# Memo: which of the crystals that contain lead meets the wanted elastic constant C11

Out of 16 crystals that contain lead, I want one whose elastic constant C11 comes to 298.81 GPa within 10.00 GPa. The calculations use MACE-MPA-0 in MACE, and I do them for one candidate at a time.

Earlier calculations give the formation energy for each candidate, as follows.

```
candidate           structure  formation energy (eV/atom)
MgPb3              Cu3Au type                     −0.0043
SnPbB2O6                  R-3                     −2.1384
Ba2TiPbO6               Fm-3m                     −2.5200
ZnPb3Te4                 R-3m                     −0.3471
Ca3In3CdPb               R-3m                     −0.2471
InPbSe2                P4/mmm                     −0.4871
CsPbBr3      cubic perovskite                     −1.4579
HfSnPb2O6              P4/mmm                     −2.1074
GeSn2Pb2                  R3m                      0.1681
LiSnPb               P6_3/mmc                     −0.1008
Ba4Hf5PbO15            P4/mmm                     −3.3623
LiOsPb2O6               Fm-3m                     −1.3532
LiPb2IO6                Fm-3m                     −1.1405
ZrTaPb2O6               Fm-3m                     −2.4034
MgPt6PbO8                Pm-3                     −0.8375
SrNb2PbO6              P4/mmm                     −2.5031
```

Earlier results for crystals that contain lead show that those with a higher formation energy mostly have a lower elastic constant C11. This relation guides the choice among the candidates.

Starting with MgPb3, I obtain an elastic constant C11 of 49.11 GPa.

Since the result is below the target, I picked a crystal with a lower formation energy: Ba2TiPbO6, at −2.5200 eV/atom. It gives 226.84 GPa.

Below the target, so next comes Ba4Hf5PbO15, whose formation energy is lower at −3.3623 eV/atom. It gives 304.73 GPa.

That matches the target of 298.81 GPa, and the search ends after three runs.